Which of the crystals of two elements reaches a target band gap

The question is which of 10 crystals of two elements has a band gap of 2.16 eV, within 0.20 eV. To answer it, the band gap is calculated with RS-DDH in VASP, one candidate after the other. These calculations start from structures that had already been relaxed with r2SCAN. Already available for all candidates is the mean atomic mass, shown in the table.

```
candidate           mean atomic mass (u)
AlN (P4_2/mnm)                     20.49
HfO2 (Pnma)                        70.16
AlAs (zinc blende)                 50.95
GaS (Pnnm)                         50.89
TiO2 (Pbca)                        26.62
CdTe (zinc blende)                120.00
SiO2 (P6_222)                      20.03
HfO2 (Pca2_1)                      70.16
GaP (zinc blende)                  50.35
GeO2 (Fd-3m)                       34.88
```

Within crystals of two elements, those with a higher mean atomic mass have mostly shown a smaller band gap in earlier results, and this guides the search.

First in line is GaS, with a calculated value of 2.80 eV. Since the value is too high, we turn to AlAs, with a higher mean atomic mass of 50.95 u. The result is 2.13 eV. This crystal is the one that was looked for, and the search ends here.